# Finding the pressure that gives Si2GeSn3N8 (Pm) the wanted lattice parameter b

For Si2GeSn3N8 (Pm), the pressure is varied until the lattice parameter b is 3.1597 Å within 0.0020 Å. Each run is a PET-MAD-S 1.6 calculation in UPET. Calculations are available at 0, 2, 4 and 6 GPa and at no other settings.

A first calculation at 6 GPa yields 3.1341 Å.

Pressure usually shortens the lattice parameters. With the current value too low, that points to 4 GPa, which gives 3.1459 Å.

Following a straight line through the last two runs, about 1.7 GPa should hit the target. At 2 GPa, the nearest setting available, the result is 3.1584 Å.

The search ends with this run, as the result lies within the tolerance.